# Finding the biaxial strain in the (0001) plane that gives Zn2SeS (P3m1) a chosen mean nearest-neighbour distance

We look for the biaxial strain in the (0001) plane that brings the mean nearest-neighbour distance of Zn2SeS (P3m1) to 2.367 Å within 0.001 Å, using r2SCAN in GPAW. Only -1, 0, +1 and +2 % are available as settings for the runs.

We start at 0 % and obtain 2.358 Å. We know that stretching a crystal usually moves its atoms apart. With the current value too low, this points to +2 %, which yields 2.376 Å. The linear estimate from the last two runs points to about +1.0 %. We run at +1 %, the closest available setting, and obtain 2.367 Å. That is close enough to the target 2.367 Å, and the search ends. It takes three runs in total.

All runs from the steps above appear below, in the order of calculation.

| strain (%) | mean nearest-neighbour distance (Å) |
|---|---|
| 0 | 2.358 |
| 2 | 2.376 |
| 1 | 2.367 |